This search looks among 12 point defects in crystals that contain zinc for a substitution energy of 3.52 eV within 0.20 eV. Candidates are taken one by one, and each is calculated with PET-OMat-S in UPET.

Earlier calculations provide the change in volume per atom of all candidates, listed here.

```
candidate   crystal structure                      defect  change in volume (%)
ZnCu2GeSe4              I-42m  As-doped, cell of 32 atoms                 -0.20
ZnO                  wurtzite  Se-doped, cell of 36 atoms                  2.47
NaZnH3       cubic perovskite  Cd-doped, cell of 40 atoms                  1.37
ZnCd2HgSe4                 Cm  Ag-doped, cell of 32 atoms                 -0.69
SrZn2P2                 P-3m1  Cu-doped, cell of 30 atoms                 -0.82
ZnSnO3                    R3c  Ta-doped, cell of 40 atoms                 -0.05
ZnCd2SeS2                P3m1  In-doped, cell of 24 atoms                  2.89
Zn3Cd2S5                  R3m  Mg-doped, cell of 30 atoms                  0.94
ZnBeO2                  I-42d  Ag-doped, cell of 40 atoms                  1.46
Zn2BeHgTe4               Pmm2  Sb-doped, cell of 32 atoms                 -0.11
Zn3Hg2Se5                 R3m  Fe-doped, cell of 30 atoms                 -0.38
MgZnO2                 P4/mmm  In-doped, cell of 32 atoms                  3.99
```

Among point defects in crystals that contain zinc, a larger change in volume per atom has mostly gone with a higher substitution energy in earlier results. This guides which candidate to try next.

We start with Sb-doped Zn2BeHgTe4, which gives 0.85 eV. The value is too low. Ag-doped ZnBeO2, whose change in volume per atom is larger at 1.46 %, comes next and gives 3.46 eV. That is within the tolerance, so the search ends with this crystal.